At which strain along [010] under uniaxial stress does the volume per atom of Li2CoGeO4 (P2/m) come to 8.898 Å³, within 0.007 Å³? The following runs with PBEsol in VASP settle this. Runs are limited to -1, 0, +1 and +2 %, and no other setting can be chosen.

The first run, at 0 %, gives 8.802 Å³. The next run uses +1 %. It was chosen because the value so far is too low and because stretching a crystal usually gives it more volume. The result is 8.848 Å³.

The linear estimate from the last two runs is about +2.1 %, so the next run is at +2 %, the nearest available setting. It gives 8.895 Å³. With that, the target is reached within the tolerance and the workflow stops.